## Finding the biaxial strain in the (111) plane that gives Sr2NiWO6 (Fm-3m) a chosen volume per atom

The question was at which biaxial strain in the (111) plane the volume per atom of Sr2NiWO6 (Fm-3m) reached 11.75 Å³, within 0.02 Å³. We answered it with PBEsol calculations in GPAW. We could run the calculations at -2.4, -1.6, -0.8 and 0 % and at no other settings.

A first run at 0 % came out at 12.05 Å³. The current value was too high. The next step followed from the fact that stretching a crystal usually gives it more volume. We chose -1.6 %. It gave 11.82 Å³. Fitting a straight line to the last two points gave about -2.09 %. At -2.4 %, the nearest available setting, the value was 11.71 Å³. The search ended without a match. -2.4 % and -1.6 % sat next to each other, and the target of 11.75 Å³ lay between their results. Both missed the tolerance. -2.4 % was closer and gave 11.71 Å³. Straight-line interpolation placed the target near -2.11 %.